### Which of the crystals that contain aluminium has the wanted transverse speed of sound

Question: which of the 14 crystals that contain aluminium reaches a transverse speed of sound of 2.70 km/s, within 0.10 km/s? It is answered by calculating one candidate at a time with SevenNet-0 in SevenNet.

Known mean nearest-neighbour distances of the candidates, from earlier calculations, are listed below.

| candidate | structure | mean nearest-neighbour distance (Å) |
|---|---|---|
| AlAuTe2 | P3m1 | 2.6629 |
| YScAl2As4 | I4/mmm | 2.7344 |
| Al5Ni3CuRu | P4mm | 2.5219 |
| Al2GaInO6 | Pm | 1.8793 |
| Al2O3 | R-3 | 1.8591 |
| Al6Ga2SbP7 | Cm | 2.3871 |
| La2YAlO6 | R-3 | 2.0716 |
| Al2GeSnO6 | R3 | 1.9554 |
| Al3NiCu | P3m1 | 2.4425 |
| Al2Ga3Sb2As3 | I-4m2 | 2.5380 |
| Al2GaP3 | P3m1 | 2.3824 |
| Sc4AlGaN6 | P4/mmm | 2.1343 |
| Al3Ga2P4N | Cm | 2.2051 |
| Al3Ga4InN8 | Cm | 1.9416 |

Among crystals that contain aluminium, a larger mean nearest-neighbour distance has mostly gone with a lower transverse speed of sound in earlier results, so the search uses this as a guide.

Candidate one, Al3Ga4InN8, has a transverse speed of sound of 4.16 km/s.

That is too high, so a crystal with a larger mean nearest-neighbour distance comes next: Al2GaP3, with a mean nearest-neighbour distance of 2.3824 Å. It gives 3.21 km/s.

The straight line through the last two points meets the target at a mean nearest-neighbour distance near 2.6190 Å. The candidate closest to this is AlAuTe2 (2.6629 Å): 1.18 km/s.

From the last two results, a linear estimate points to a mean nearest-neighbour distance of about 2.4529 Å. Of the remaining crystals, Al3NiCu, at 2.4425 Å, is nearest. It gives 2.71 km/s.

Here the crystal meets the target of 2.70 km/s, and no further candidates need checking.